Task: find the strain along [100] under uniaxial stress at which the band gap of Sr2ZrHfN4 (C2/m) reaches 1.235 eV, within 0.005 eV. Calculations with HSE06@PBE in GPAW answer this. Geometries were taken from PBEsol relaxations done before these calculations. Runs are possible only at 0, +1.5, +3 and +4.5 %.

A first calculation at 0 % returns 1.255 eV. Already at an end of the range, the first run gave a value that is too high. That leaves settings on one side only. Next is +3 %, which gives 1.198 eV. By a linear estimate, the target lies near +1.1 %. The next run uses the nearest setting, +1.5 %, and returns 1.234 eV. That is within the tolerance of the target, so the search ends.